Target formation energy in crystals of four elements: a candidate search

A formation energy of -0.9259 eV/atom, with a tolerance of 0.0900 eV/atom, is to be found among 11 crystals of four elements. Each candidate is calculated separately with PBEsol in the unnamed plane-wave code. For each candidate, mean nearest-neighbour distance is already known from earlier calculations and is listed here:

| candidate | mean nearest-neighbour distance (Å) |
|---|---|
| Zr2Si3GeN8 (Pm) | 1.80 |
| RbPb2AsBr2 (P-6m2) | 3.16 |
| ScZn2SbO6 (Fm-3m) | 2.11 |
| Zn2SiSnO6 (R3) | 1.86 |
| Sc3GaIn2N6 (C2/m) | 2.21 |
| Hf4VCr2N7 (C2/m) | 2.13 |
| La2MnGaO6 (R-3) | 2.06 |
| Ni2Pt2SiGe (Cm) | 2.36 |
| Al4SbAs2P (Cmmm) | 2.58 |
| TiZnCu2S4 (Pmn2_1) | 2.27 |
| Li2TaNbO6 (R-3) | 1.98 |

Earlier results for crystals of four elements indicate that those with a larger mean nearest-neighbour distance mostly have a higher formation energy, and the choice was guided by this. For ScZn2SbO6, taken as the first candidate, -1.3875 eV/atom is obtained. The value is too low. A candidate with a larger mean nearest-neighbour distance, Ni2Pt2SiGe at 2.36 Å, was calculated next and yields -0.4689 eV/atom. A linear estimate from the last two results places the target near a mean nearest-neighbour distance of 2.24 Å. The closest remaining candidate is TiZnCu2S4, at 2.27 Å, which gives -0.7710 eV/atom. From a straight line through the two most recent results, a mean nearest-neighbour distance of about 2.22 Å is expected to meet the target. Sc3GaIn2N6, with 2.21 Å, is nearest among those left and yields -0.9481 eV/atom. This is therefore the crystal that was being looked for, with the target of -0.9259 eV/atom met within tolerance.